We want the biaxial strain in the (010) plane at which CoPt3Si3Ge (Pm) has a volume per atom of 14.629 Å³, to within 0.020 Å³. To find it we run PBE in VASP 6.6.1 at several settings. Calculations can be done at -2, -1, 0, +1 and +2 %, and at no other setting.

Our first setting is +2 %. It gives 14.993 Å³.

The current result is too high. It helps to recall that stretching a crystal usually gives it more volume. Following that, we moved to 0 %, with a result of 14.749 Å³.

Drawing a straight line through the last two points puts the target near -1.0 %. So we go to -1 %, which gives 14.627 Å³.

This is within the tolerance, and the search is complete after three runs.

For reference, here are all the runs from this entry, in the order they were done.

| strain (%) | volume per atom (Å³) |
|---|---|
| 2 | 14.993 |
| 0 | 14.749 |
| -1 | 14.627 |